Matching the density of states near the Fermi level of NbMo2 (Fmmm) to a target through the thickness of a film with (010) faces

At which thickness of a film with (010) faces does the density of states near the Fermi level of NbMo2 (Fmmm) reach 0.96 states/eV per atom, within 0.01 states/eV per atom? Calculations with r2SCAN in VASP 6.6.1 answer this. Prior to these runs, each structure was relaxed with PBEsol. The calculations are limited to 4.5, 6.8, 9 and 11.3 Å.

First result: 0.73 states/eV per atom, at 9 Å. Since the value is too low and one run leaves the direction open, we test 4.5 Å and get 0.99 states/eV per atom. The target lies between the results at 4.5 Å and 9 Å, so the next run is at 6.8 Å. It gives 0.96 states/eV per atom. At 6.8 Å, 0.96 states/eV per atom meets the target of 0.96 states/eV per atom, after three runs.